The goal here is to find, among 16 crystals that contain calcium, a crystal with a formation energy of −2.4944 eV/atom, within 0.1000 eV/atom. Each candidate is calculated separately with PBEsol in VASP.

We start from the mean nearest-neighbour distance of each candidate, which earlier calculations have already provided:

\begin{tabular}{lrr}
\hline
candidate & structure & mean nearest-neighbour distance (Å) \\
\hline
Ca2ZrTiO6 & I4/m & 2.0576 \\
CaSi2 & CdI2 type & 2.5891 \\
Ca3ZnSe4 & Pm-3m & 2.8803 \\
BaCaHfSnO6 & F-43m & 2.2162 \\
Ca8Bi4SO & Cmmm & 2.7087 \\
CaAlInO4 & R3m & 2.0033 \\
CaPb3 & Cu3Au type & 3.4410 \\
CaMnCoP2 & I-4m2 & 2.3561 \\
BaCaPd4P4 & I4/mmm & 2.5612 \\
BaCaW2O8 & I-4 & 1.9287 \\
CaMgHfGe2 & Cmmm & 2.7055 \\
CaMgSi2P4 & I-4 & 2.3479 \\
Ca2AuBrO2 & R-3m & 2.2643 \\
CaSi2 & P4\_132 & 2.5907 \\
CaYScTe2Se2 & P2/m & 2.7903 \\
CaLiNbSnO6 & F-43m & 2.1319 \\
\hline
\end{tabular}

We can narrow the search with a trend seen in earlier results for crystals that contain calcium: those with a larger mean nearest-neighbour distance mostly also have a higher formation energy. For Ca3ZnSe4, the first candidate, the calculated formation energy is −1.5537 eV/atom. The value lies above the target. We therefore choose a crystal with a smaller mean nearest-neighbour distance, namely BaCaPd4P4 (2.5612 Å), which gives −0.8284 eV/atom. The result for BaCaPd4P4 moved away from the target, against the rule of thumb. So the mean nearest-neighbour distance is not all that counts. The search goes on. Since the result is above the target, we look for a smaller mean nearest-neighbour distance. BaCaW2O8, at 1.9287 Å, gives −2.6690 eV/atom. From a linear estimate, a mean nearest-neighbour distance of about 1.9887 Å should hit the target. Of the remaining crystals, CaAlInO4 is closest at 2.0033 Å, and its result is −2.4801 eV/atom. This crystal is the one we were looking for, so the search ends after four runs.